## Search among crystals of space group P4/mmm that contain chlorine for a crystal with a specified density

We searched 9 crystals of space group P4/mmm that contain chlorine for a crystal whose density equals 3.59 g/cm³ to within 0.04 g/cm³, calculating one candidate at a time with PBE in VASP 6.6.1.

The search was guided by the known mean atomic mass of each candidate, given in the table below.

```
candidate      mean atomic mass (u)
Cs3RbCl4                         78
Rb2BrCl                          72
Mg2CdAsCl3                       49
CsSnBr2Cl                        89
Mg2CdPCl3                        43
Mg2CdSbCl3                       56
Mg2CdBiCl3                       68
Cs2CdPbBr2Cl4                    89
KNaCl2                           33
```

Among crystals of space group P4/mmm that contain chlorine, earlier results showed that the density was mostly higher where the mean atomic mass was higher, and candidates were chosen accordingly.

The initial candidate, Mg2CdPCl3, gave a density of 3.23 g/cm³. As the last result was too low, the search moved to a higher mean atomic mass and took Mg2CdSbCl3 (56 u), giving 3.64 g/cm³. Fitting a straight line to the last two points gave a mean atomic mass of roughly 54 u for the target. The candidate nearest to this, Mg2CdAsCl3 (49 u), gave 3.55 g/cm³. The calculation for Mg2CdAsCl3 gave 3.55 g/cm³, which met the target of 3.59 g/cm³.